Screening the mean nearest-neighbour distance of crystals that contain platinum

Which of 12 crystals that contain platinum reaches a mean nearest-neighbour distance of 2.68 Å, to within 0.02 Å? Candidates are calculated in turn with vdW-DF-C09 in SIESTA 5.4.2.

For all candidates, the mean atomic mass is available beforehand:

```
candidate	mean atomic mass (u)
CoNiPt2Ge4 (Pm)	100
CaHfPt2 (Amm2)	152
TiPtSe2S2 (C2/m)	78
NiPd3Pt2Si3 (Pm)	95
PtRh2Mo (Pmm2)	124
HfPtSe2S2 (C2/m)	99
CoPt (CsCl type)	127
NiPtSi (P3m1)	94
PtSi2 (fluorite)	84
PtSn4 (Ccce)	134
PtSnSeS3 (P3m1)	81
LaHfPt2 (Amm2)	177
```

Earlier results for crystals that contain platinum show that those with a higher mean atomic mass mostly have a larger mean nearest-neighbour distance, and this guides the choice of candidates.

Calculation starts with HfPtSe2S2, whose mean nearest-neighbour distance comes out at 2.50 Å. The next candidate, PtSn4, has a higher mean atomic mass of 134 u, chosen because the last result was too low. Its result is 2.82 Å. Following a straight line through the two latest results, the target lies at a mean atomic mass near 119 u, so PtRh2Mo (124 u), the nearest remaining candidate, is tried and gives 2.68 Å. With this result the crystal sought is found, and no further candidates are examined.